**How the mean nearest-neighbour distance of ScPb2BiO6 (P4/mmm) depends on pressure**

For ScPb2BiO6 (P4/mmm), I searched for the pressure that gives a mean nearest-neighbour distance of 2.2193 Å, within 0.0020 Å. The runs used PBE in VASP. The runs are limited to 0, 1.5, 3 and 6 GPa.

Starting at 0 GPa, I got 2.2272 Å. The current value is too high. The relevant fact here is that pressure usually brings the atoms closer together. Following it, the next setting is 1.5 GPa. That run gives 2.2188 Å. That result meets the target within the tolerance. No further runs are needed. By interpolation between the runs, 2.2193 Å falls at about 1.41 GPa.